The target is a formation energy of -1.138 eV/atom, within 0.080 eV/atom. There are 13 crystals of space group C2/m to choose from. Each is calculated in turn with PBEsol in VASP. We start from known values of the mean nearest-neighbour distance. Earlier calculations give them for all candidates, as listed below.

| candidate | mean nearest-neighbour distance (Å) |
|---|---|
| Mg2ZnCdO4 | 2.1070 |
| Li2CdGeO4 | 1.9807 |
| Co6Ir | 2.4403 |
| Co2PtIr | 2.5764 |
| Co4Ni | 2.4362 |
| Ni3Bi4 | 2.6893 |
| Pt3Se4S2 | 2.4541 |
| Ca2MgC3N6 | 1.5151 |
| Ca2TiPtO6 | 2.0471 |
| Zn2Ni3Sn2 | 2.4611 |
| Co2NiSe4 | 2.3521 |
| FeCuO2 | 1.8566 |
| Li5SbO5 | 1.9686 |

We choose candidates using a trend in earlier results for crystals of space group C2/m. In these, the formation energy is mostly higher when the mean nearest-neighbour distance is larger.

1. First, Zn2Ni3Sn2 is calculated. The result is -0.154 eV/atom.
2. This is too high, so the next candidate has a smaller mean nearest-neighbour distance: Ca2TiPtO6, with 2.0471 Å. It gives -2.446 eV/atom.
3. A linear estimate from the last two results gives a mean nearest-neighbour distance of about 2.2834 Å. The closest remaining candidate is Co2NiSe4, at 2.3521 Å. It gives -0.349 eV/atom.
4. The last two results, on a straight line, put the target near 2.2373 Å in mean nearest-neighbour distance. The nearest remaining candidate, Mg2ZnCdO4 (2.1070 Å), gives -1.951 eV/atom.

This search closes without a result. The target is -1.138 eV/atom. The results so far place the wanted mean nearest-neighbour distance between 2.1070 Å and 2.3521 Å. No untried candidate has a value there. The best result was -0.349 eV/atom, for Co2NiSe4.